Target: a density of 11.765 g/cm³ for HfO2 (Pnma), within 0.010 g/cm³, set by pressure. Runs use PBE in VASP 6.6.1. The accessible settings are limited to 0, 1.5, 3 and 4.5 GPa.

At 0 GPa, the first result is 11.620 g/cm³. So far the value is too low, and pressure raises the density. This points to 1.5 GPa, which gives 11.697 g/cm³. A linear estimate from the last two runs puts the target near 2.8 GPa. The closest setting available is 3 GPa, which gives 11.771 g/cm³. The result is within the tolerance, so the search stops here, after three runs.